The aim is to find the shear strain between [001] and [100] at which GaAuGeSe4 (I-4) has a band gap of 0.54 eV, to within 0.01 eV. Runs are made with PBE in VASP. The calculations are limited to 0, +2.25, +4.5 and +6.75 %, and no other settings are possible.

At +4.5 % the result is 0.51 eV. The result lies below the target. To find the direction, a second point is calculated at 0 %. It gives 0.56 eV. From the last two results, a straight line meets the target at roughly +1.8 %. The run at +2.25 %, the closest available, gives 0.54 eV. That is close enough to the target 0.54 eV, and the search ends after three runs.